The aim is to find which of 11 crystals that contain aluminium has a shear modulus of 137.52 GPa, within 5.00 GPa. The shear modulus is calculated for one candidate at a time with PBEsol in VASP. Earlier calculations give the following values of formation energy for the candidates.

```
candidate     structure  formation energy (eV/atom)
Al3Ru4Si          Im-3m                     -0.6934
AlGa3Sb4            R3m                     -0.1177
Ti2AlCu            Pmmm                     -0.2354
LaYAl2O6          Fm-3m                     -3.3876
AlGa2InP4         P-42m                     -0.3788
Al3Ni             P-6m2                     -0.2091
AlAs        zinc blende                     -0.4358
AlGa2As3          I-4m2                     -0.3496
Sc2AlN3            C2/c                     -1.7537
YSc2AlN4           Cmmm                     -1.7348
Al4CoRh2Ru         P4mm                     -0.8720
```

Previous results for crystals that contain aluminium show formation energy and shear modulus varying in opposite directions in most cases, those with a higher formation energy having a lower shear modulus. This was used to direct the search. For the first candidate, Al4CoRh2Ru, the shear modulus comes out as 121.33 GPa. The value falls short of the target. The next candidate therefore has a lower formation energy: Sc2AlN3, at -1.7537 eV/atom, which gives 161.11 GPa. The value exceeds the target. The next candidate therefore has a higher formation energy: YSc2AlN4, at -1.7348 eV/atom, which gives 134.31 GPa. This crystal is therefore the one sought.